### The distance to the site's neighbours of Zr (hcp) as a function of share of Zr replaced by Hf

For Zr (hcp) I wanted the share of Zr replaced by Hf at which the distance to the site's neighbours reaches 3.2111 Å, within 0.0007 Å. I searched for it with PET-OMat-S calculations in UPET. The available settings are 0, 2.78, 4.17 and 6.25 %. No runs are possible between or beyond these values.

My first run was at 6.25 %. It gave 3.1974 Å.
The first run, made at the limit of the available settings, produced a value that was too low. All remaining candidates therefore lay on one side of it, and of these I took 2.78 %, which gave 3.1985 Å.
Since the last step helped but fell short, I moved on to 0 %, which gave 3.2106 Å.
Since this lies within the tolerance, no further runs were needed. The search took three runs in total.